Among 9 crystals that contain magnesium, we seek a formation energy of −1.1164 eV/atom, within 0.1000 eV/atom. Each trial is one PBE calculation in SIESTA 5.4.2.

From earlier calculations, the candidates have the following values of volume per atom.

| candidate | structure | volume per atom (Å³) |
|---|---|---|
| CaMgZn2O4 | P-42m | 13.628 |
| MgSiO3 | Cm | 10.673 |
| NaMgVO4 | Cmcm | 12.384 |
| CaMgH4 | P4/mmm | 11.001 |
| MgZn3O4 | Amm2 | 12.924 |
| MgHgTeSe | Pmm2 | 31.499 |
| Mg3TeSeS | Imm2 | 28.355 |
| Mg2Zn | C2/c | 19.280 |
| Mg5Zn5Au2 | Pm | 18.337 |

For crystals that contain magnesium, earlier results show that those with a larger volume per atom mostly have a higher formation energy, so the choice follows volume per atom. Calculating MgHgTeSe first yields a formation energy of −0.6717 eV/atom. To bring the value down, we choose a smaller volume per atom. Mg3TeSeS has 28.355 Å³ and gives −1.1708 eV/atom. So Mg3TeSeS is the crystal sought: −1.1708 eV/atom, found after two runs.